Search for the biaxial strain in the (111) plane that gives Nb3Si (Pm-3n) a target extinction coefficient at 193 nm

The question is at which biaxial strain in the (111) plane the extinction coefficient at 193 nm of Nb3Si (Pm-3n) reaches 2.387, within 0.003. Calculations with r2SCAN in VASP answer it. Runs are possible only at the following settings: -2.4, -1.2, 0, +1.2 and +2.4 %.

The first run is made at 0 %. It gives 2.415. This is above the target. A second point is needed to see the trend. It is taken at +2.4 % and gives 2.489. The last two results define a straight line. It meets the target near -0.9 %. The next run is at -1.2 %, the nearest available setting, and gives 2.394. The direction was right. The step was too short. A run at -2.4 % follows and gives 2.387. The tolerance is met. The search concludes with four runs in total.